We ask at which strain along [001] under uniaxial stress the band gap of InTlBrCl (P4mm) reaches 1.655 eV, within 0.009 eV, and answer with PBE calculations in VASP. Runs are available at -1, 0, +1 and +2 % and at no other setting.

The first run, at 0 %, gives 1.722 eV. The result is too high. One point does not fix the direction, so we test -1 %, which yields 1.652 eV. The result lies within the tolerance, which ends the search after two runs.